The minimum direct gap of SiH (P-3m1) as a function of number of layers: locating a target value

We look for the number of layers that brings the minimum direct gap of SiH (P-3m1) to 2.124 eV, allowing a tolerance of 0.010 eV. The calculations use LDA in Quantum ESPRESSO 7.5. The geometries used here come from an earlier relaxation with r2SCAN+D3(BJ). Calculations are available only at 1, 2, 3 and 5 layers, so the answer has to be one of these settings.

The first run, at 5 layers, gives 2.042 eV. The first run used a setting at the end of the available range, and its result was too low. Only settings on one side therefore remain, and the next to try is 2 layers, which gives 2.182 eV. The target is bracketed by 2 layers and 5 layers, so we run at 3 layers next and find 2.130 eV. Since this is within the tolerance of the target value, the search is complete after three runs.